The aim was to find the share of O replaced by N for which the lattice parameter a of Mg2ZnCdO4 (C2/m) equals 10.296 Å within 0.005 Å. All runs used PBEsol in VASP. Calculations are available only at the following settings: 0, 6.25, 12.5 and 25 %.

At 0 %, the calculation gives 10.243 Å. The first run used the extreme setting and returned a value that was too low. This left settings on a single side of it, of which 12.5 % was tried next. The result was 10.295 Å. The result is within the tolerance, so no further runs were required.